## Screening of crystals of space group Pmm2 that contain phosphorus for a target Young's modulus

Among 10 crystals of space group Pmm2 that contain phosphorus, the aim was to find one with a Young's modulus of 102.17 GPa within 8.00 GPa. The Young's modulus was calculated for one candidate at a time with PET-OMAD-S in UPET 0.3.1. Previously calculated values of the formation energy for the candidates are summarised below.

```
candidate    formation energy (eV/atom)
NbReP2                          -0.6919
Ga3BSbP3                        -0.1506
Ga4Sb3P                         -0.1619
TaNb3BiAsP2                     -0.5789
Al4Sb2AsP                       -0.2661
GaIn3Sb2AsP                     -0.1219
In4Sb3P                         -0.0841
Al5GaAsP5                       -0.5145
Al4Sb3P                         -0.1982
Ta2NbMoP4                       -0.9668
```

Earlier results for crystals of space group Pmm2 that contain phosphorus had shown a tendency for those with a higher formation energy to have a lower Young's modulus, and the search made use of this.

1. For Ga4Sb3P, the first crystal calculated, the result was 75.03 GPa.
2. The next candidate, Al4Sb3P, was chosen for its lower formation energy of -0.1982 eV/atom, because the previous value was too low. It gave 75.67 GPa.
3. Since the value fell short of the target, the next candidate had a lower formation energy. This was Al4Sb2AsP (-0.2661 eV/atom), which gave 82.69 GPa.
4. According to a linear estimate, the target corresponded to a formation energy of about -0.4545 eV/atom. The next candidate was Al5GaAsP5 (-0.5145 eV/atom), which gave 105.82 GPa.

This crystal was therefore the one sought, and the search ended.